Which of the crystals that contain molybdenum has the wanted formation energy

Candidates are 11 crystals that contain molybdenum. Want formation energy at -0.1224 eV/atom, within 0.0300 eV/atom. PBE+D3(BJ) in GPAW 26.7.0, one at a time. Volume per atom of the candidates, from earlier calculations:

\begin{tabular}{lrr}
\hline
candidate & structure & volume per atom (Å³) \\
\hline
NbWMo2Se8 & Pmm2 & 19.974 \\
NbMo3Se5S3 & Pm & 19.060 \\
MoSeS & P3m1 & 18.406 \\
ReMo3Se7S & P3m1 & 19.167 \\
TiMoS4 & Cm & 17.309 \\
ReW2MoTe8 & Pm & 24.311 \\
NbW2MoS8 & P-6m2 & 17.619 \\
W2Mo2SeS7 & P3m1 & 17.606 \\
MoSnSe4 & P-6m2 & 22.097 \\
TaNbMo2O11 & R3m & 15.571 \\
MoSnTeS3 & P3m1 & 21.204 \\
\hline
\end{tabular}

For crystals that contain molybdenum, a larger volume per atom mostly goes with a higher formation energy. That is from earlier results. We use it to pick the next candidate.

Run 1 is NbW2MoS8. Its formation energy comes out at -1.0226 eV/atom. Under target, so larger volume per atom next. Candidate MoSnTeS3, volume per atom 21.204 Å³. Result: -0.4667 eV/atom. From the last two results, a straight line points to a volume per atom of about 23.424 Å³. Ran ReW2MoTe8 (24.311 Å³): -0.1071 eV/atom. This is the one. We stop here.